**Finding a suitable substitution energy among point defects in crystals that contain sulfur**

The aim is to find, among 8 point defects in crystals that contain sulfur, a crystal with a substitution energy of 1.273 eV, allowing 0.090 eV. Calculations with r2SCAN in GPAW 26.7.0 are done for one candidate after another. Earlier calculations give the distance to the site's neighbours of each candidate, as listed in the following table.

| candidate | crystal structure | defect | mean distance to neighbours (Å) |
|---|---|---|---|
| ZrSO | P4/nmm | Se-doped, cell of 24 atoms | 2.94 |
| SnPb3S4 | P4/mmm | In-doped, cell of 32 atoms | 2.91 |
| Be3CdSeS3 | P3m1 | Sb-doped, cell of 32 atoms | 2.36 |
| NaAlTeS | Pmm2 | As-doped, cell of 32 atoms | 2.43 |
| Co2NiS4 | spinel | Sb-doped, cell of 28 atoms | 2.45 |
| ZrSn3S8 | R-3m | P-doped, cell of 24 atoms | 2.57 |
| ZnS | zinc blende | As-doped, cell of 32 atoms | 2.37 |
| Zn5CdS6 | P3m1 | P-doped, cell of 36 atoms | 2.35 |

Earlier results give a useful pointer here: among point defects in crystals that contain sulfur, those with a larger distance to the site's neighbours tend, in most cases, to have a lower substitution energy.

1. For As-doped ZnS, the first candidate, the calculated substitution energy is 2.850 eV.
2. This is too high, so a crystal with a larger distance to the site's neighbours is chosen next: P-doped ZrSn3S8, with a distance to the site's neighbours of 2.57 Å. It gives 2.097 eV.
3. Since the value is too high, we move to a crystal with a larger distance to the site's neighbours, namely In-doped SnPb3S4 at 2.91 Å. Its result is -0.008 eV.

After three runs, the search closes without finding the crystal it was looking for. Judging from the results and the guiding rule, that crystal should have a distance to the site's neighbours somewhere between 2.57 Å and 2.91 Å, yet no remaining candidate lies in this interval. The nearest value obtained was 2.097 eV, for P-doped ZrSn3S8.